Choice of a crystal with a prescribed band gap from crystals of space group R-3m

I searched 11 crystals of space group R-3m for a band gap of 1.9 eV within 0.1 eV. The band gap of each candidate was computed individually with LDA in PySCF. The geometry of each crystal comes from a prior relaxation with PBEsol. The mean atomic mass of each candidate is already known and is listed below.

```
candidate   mean atomic mass (u)
Ba2PCl                      85.3
Sb                         121.8
AlPt                       111.0
Ba2AsCl                     96.3
Sn6As3P                     96.8
Ba2NCl                      81.0
Pb2TeSe                    155.2
K4TaInCl12                  48.8
Ba2SbCl                    108.0
Bi                         209.0
CuAgCl2                     60.6
```

Among crystals of space group R-3m, a higher mean atomic mass has mostly gone with a smaller band gap in earlier results. This guided the choice of candidates.

A first calculation for Bi gave 0.0 eV.

The value was too low. Ba2NCl has a lower mean atomic mass (81.0 u) and gave 1.0 eV.

This is too low, so I turned to a crystal with a lower mean atomic mass: K4TaInCl12, whose mean atomic mass is 48.8 u. It gave 1.9 eV.

That places the crystal within the tolerance, and the search among the candidates ended there.